The question was at which share of Si replaced by Ge the Poisson's ratio of HfSiS (P4/nmm) reaches 0.2230, to within 0.0003. I've tried to answer it with PBEsol calculations in VASP 6.6.1. We can run at 0, 25, 50, 75 and 100 %, but not at anything in between or beyond those.

A first calculation at 0 % came out at 0.2168. The first run used a setting at one end of the range, and its result was too low. That leaves only the settings on one side, so I tried 50 % next, which gave 0.2228. That falls within the tolerance, so no further runs were needed.